To find a crystal with a minimum direct gap of 1.46 eV, within 0.10 eV, among 15 crystals of three elements, the candidates are calculated successively with LDA in SIESTA 5.4.2. For each candidate, the mean nearest-neighbour distance has been determined in earlier calculations. These values are collected below.

```
candidate         structure  mean nearest-neighbour distance (Å)
W3MoO12                  Cm                               1.7957
SrCN2                  R-3m                               1.5801
Li3PS4                I-42m                               2.1848
CdSnO2               P2_1/m                               2.1246
Ga3AsP2                Imm2                               2.3618
SrHfO3     cubic perovskite                               2.1993
CdSn5O6                  Cm                               2.1907
GaAgTe2               I-42d                               2.6466
ZrHfO4               P2_1/c                               2.0644
Zn5SeS4               I-4m2                               2.3246
Zn5HgTe6                 Pm                               2.6403
NaMgSb               P4/nmm                               2.9436
Sr2CaBi2              P-3m1                               3.2840
Zn6TeSe5               P3m1                               2.4292
Al3AsP2               I-4m2                               2.3811
```

Earlier results for crystals of three elements show that those with a larger mean nearest-neighbour distance mostly have a smaller minimum direct gap, and this guides the choice of candidates. The first candidate is SrHfO3, for which the minimum direct gap comes out as 3.89 eV. The result lies above the target. A candidate with a larger mean nearest-neighbour distance is therefore selected, namely NaMgSb, at 2.9436 Å, and its calculation yields 1.14 eV. To raise the result, the search moves to a smaller mean nearest-neighbour distance, selecting GaAgTe2 (2.6466 Å). The value obtained is 0.27 eV. The outcome for GaAgTe2 runs against the guiding tendency and takes the value further from the target. The mean nearest-neighbour distance is therefore an imperfect guide, and the search goes on. Since the value falls short of the target, the next candidate should have a smaller mean nearest-neighbour distance. The choice falls on Zn5SeS4 (2.3246 Å), which gives 2.04 eV. A straight line through the preceding two results meets the target at a mean nearest-neighbour distance of approximately 2.4301 Å. The candidate closest to this is Zn6TeSe5, with 2.4292 Å, and it yields 0.62 eV. On a linear estimate, the target should be met at a mean nearest-neighbour distance near 2.3673 Å. Ga3AsP2, with a mean nearest-neighbour distance of 2.3618 Å, is the nearest of the remaining crystals and gives 1.41 eV. With this value, the crystal meets the target of 1.46 eV and the search is complete after six runs.